### Matching of a target in-plane Young's modulus within a set of single layers

Calculations with PBE+D4 in CP2K are used to find, among 10 single layers, a crystal whose in-plane Young's modulus equals 47.9 N/m to within 4.0 N/m. Only one candidate is calculated at a time.

Earlier calculations provide the mean nearest-neighbour distance of every candidate, as summarised in the table below.

| candidate | mean nearest-neighbour distance (Å) |
|---|---|
| GaTlSeS | 2.54 |
| InS | 2.54 |
| InSe | 2.67 |
| GaInSeS | 2.52 |
| AlBP2 | 1.96 |
| Al2SeS | 2.38 |
| InTe | 2.82 |
| BN | 1.45 |
| BP | 1.85 |
| In2SeS | 2.60 |

Among single layers, earlier results indicate that the in-plane Young's modulus is mostly lower where the mean nearest-neighbour distance is larger. This trend was used in selecting candidates.

The calculation for AlBP2, chosen as the first candidate, gives 85.0 N/m. This result is too high, so a crystal with a larger mean nearest-neighbour distance is taken next: Al2SeS, with a mean nearest-neighbour distance of 2.38 Å. It gives 79.2 N/m. Since the value is too high, the search moves to a larger mean nearest-neighbour distance. For GaTlSeS, with 2.54 Å, 53.7 N/m is obtained. The straight line through the latest two results reaches the target near a mean nearest-neighbour distance of 2.58 Å. In2SeS, whose mean nearest-neighbour distance of 2.60 Å is the closest of the remaining candidates, is calculated next and gives 52.3 N/m. A crystal with a larger mean nearest-neighbour distance is required because the result lies above the target. InSe, with a mean nearest-neighbour distance of 2.67 Å, is calculated next and gives 50.0 N/m. As this value lies within the tolerance of the target, the search among the crystals was concluded with this candidate.